**Determination of the thickness of a film with (0001) faces at which VSi2 (P6_422) attains a target density of states near the Fermi level**

It was to be determined at which thickness of a film with (0001) faces the density of states near the Fermi level of VSi2 (P6_422) comes to 0.819 states/eV per atom within 0.003 states/eV per atom. Calculations were performed with VASP at the PW91 level. The calculations were based on structures relaxed in advance with PBE. Runs are available at 4.2, 6.4, 8.5 and 10.6 Å only.

The starting point was 6.4 Å, for which 0.812 states/eV per atom was found. The first value lies below the target. To establish which way to proceed, a second run was carried out at 8.5 Å. The result was 0.715 states/eV per atom. As the last step was in the wrong direction, 4.2 Å, on the other side, was tried next. The result was 0.820 states/eV per atom. The tolerance is met, and the search is concluded with three runs in total.